## Choosing the thickness of a film with (010) faces to tune the electron affinity of Cd4TeSeS2 (Cm)

We searched for the thickness of a film with (010) faces that brings the electron affinity of Cd4TeSeS2 (Cm) to 3.488 eV within 0.030 eV, using r2SCAN in GPAW. No setting other than 4.3, 6.4, 8.6 and 10.7 Å can be run.

A first calculation at 10.7 Å yields 4.105 eV. Since the first run was already at an end of the range and came out too high, all remaining settings lie on one side. 8.6 Å is next and gives 4.017 eV.

Continuing in the same direction to 6.4 Å gives 3.834 eV, since the last step was not enough. Right direction, too short a step. Going on to 4.3 Å gives 3.497 eV. That is within tolerance, so no further run is needed. The search took four runs.